My aim in this section is to find the biaxial strain in the (001) plane at which NaMgAs (P4/nmm) attains a minimum direct gap of 1.827 eV, to within 0.009 eV. The calculations were done with G0W0@PBE, using VASP. The crystal structures used here had previously been relaxed with PBEsol. The available data are limited to the settings -2, -1, 0, +1 and +2 %.

I started the search at 0 %, where the value comes out as 1.884 eV.

The result exceeds the target. To learn which way to proceed, I ran a second calculation at +2 %, with the result 1.799 eV.

A linear estimate from the last two results places the target near +1.3 %. I therefore ran at +1 %, the closest setting available, which gives 1.844 eV.

No setting meets the tolerance. The target of 1.827 eV lies between the results for +1 % and +2 %, two neighbouring settings, but neither comes close enough. The nearer of the two is +1 %, with 1.844 eV, and a straight line between the two results reaches the target at about +1.4 %.

The table below lists all the runs described above, in the order in which I made them.

```
strain (%)	minimum direct gap (eV)
0	1.884
2	1.799
1	1.844
```